For CoMo2 (fluorite), the pressure is sought at which the density of states near the Fermi level equals 1.39 states/eV per atom, with a tolerance of 0.01 states/eV per atom. The values are obtained from calculations with LDA in CP2K 2026.2. The crystal structures used in these calculations had previously been relaxed with PBE. The set of permitted settings comprises 0, 2.5, 5 and 10 GPa and nothing beyond these.

An initial calculation at 5 GPa yields 1.33 states/eV per atom. This value is too low, and a single run does not indicate in which direction to proceed. A second run is therefore made at 10 GPa, giving 1.28 states/eV per atom. A straight line through the last two runs reaches the target at about -1.0 GPa. The nearest available setting is 0 GPa, which gives 1.39 states/eV per atom. This agrees with the target within the tolerance, so no further calculation is required.